## Share of S replaced by O and the band gap of Hf2SnS6 (single layer)

For Hf2SnS6 (single layer), the share of S replaced by O is sought at which the band gap equals 1.274 eV, with a tolerance of 0.040 eV. The values are obtained from calculations with PBEsol in GPAW. Only the settings 0, 16.7, 50, 83.3 and 100 % are accessible to calculation.

A first calculation is carried out at 100 % and returns 3.456 eV.

A result above the target at the outermost setting leaves only one direction open for the search. The calculation proceeds to 83.3 %, which gives 1.290 eV. This value lies within the tolerance, and the search concludes.